Search over biaxial strain in the (100) plane for a chosen minimum direct gap in ZrPtS4 (P2/m)

The minimum direct gap of ZrPtS4 (P2/m) is to be brought to 1.021 eV (tolerance 0.006 eV) by varying the biaxial strain in the (100) plane. Each run uses r2SCAN+rVV10 in VASP. Before these calculations, each structure was relaxed with PBE+D3(BJ). Runs can be set up at -3, -2, -1 and 0 %. Intermediate settings are not possible.

At -3 % the first run gives 0.897 eV. The starting setting was the end of the available range, and its value was too low. The search can move in one direction only. Next: -2 %, giving 0.963 eV. A straight line through the last two runs reaches the target at about -1.1 %. Nearest available setting -1 %: 0.983 eV. Straight-line estimate: +0.9 %. Next run at the nearest available setting, 0 %. Result 1.019 eV. The target was 1.021 eV, and this result is within tolerance. Done.